### Searching crystals of space group P4/mmm for a target effective hole mass

In this example we had 14 crystals of space group P4/mmm and wanted to find one with an effective hole mass of 1.608 mₑ, within 0.060 mₑ. We calculated the effective hole mass with PBE in GPAW, one candidate at a time. We began by looking up the minimum direct gap of each candidate, which earlier calculations had already provided. These values are collected here.

```
candidate	minimum direct gap (eV)
Mg4Te2SeS	1.1
SrSc2HfO6	1.7
Cs2GePbCl6	1.4
SrMgF4	5.8
YAlN2	0.3
Cs2SnPbI6	0.8
RbSrIBr2	3.9
SrMgCl4	3.2
Ba2ScTaO6	1.3
Ba3ZnP2O	0.6
NbAlSn2O6	0.6
SrMgBr4	2.0
LiInBr2	1.6
NaSnBr2F	0.6
```

Our choice was guided by earlier results for crystals of space group P4/mmm. In those, a larger minimum direct gap had mostly come with a larger effective hole mass.

We began with Ba3ZnP2O and obtained an effective hole mass of 0.334 mₑ. We were below the target. Following the rule of thumb, we tried RbSrIBr2, whose minimum direct gap of 3.9 eV is larger. The result was 1.602 mₑ. We found our crystal: RbSrIBr2, with 1.602 mₑ. In total we made two runs.